Which value of the pressure gives SiO2 (P3_221) the wanted electronic permittivity

We sought the pressure at which the electronic permittivity of SiO2 (P3_221) reaches 2.64, within 0.02. The electronic permittivity was calculated with PBEsol in VASP. Only 0, 1.5, 3 and 6 GPa are available as settings for the runs.

A first calculation at 0 GPa yields 2.48.

Since the first run used an extreme setting and came out too low, the search could only continue in one direction. 1.5 GPa was next and gave 2.54.

The linear estimate is 4.0 GPa. The nearest setting we can use is 3 GPa. It gives 2.59.

We went further in the same direction, to 6 GPa. This gives 2.67.

No setting met the tolerance. The target of 2.64 lies between the results for 3 GPa and 6 GPa, which are neighbouring settings, but neither result is close enough. The closest is 6 GPa, with 2.67. A straight line between the two results reaches the target at about 4.9 GPa.

The table below lists all runs in the order in which they were made.

| pressure (GPa) | electronic relative permittivity |
|---|---|
| 0 | 2.48 |
| 1.5 | 2.54 |
| 3 | 2.59 |
| 6 | 2.67 |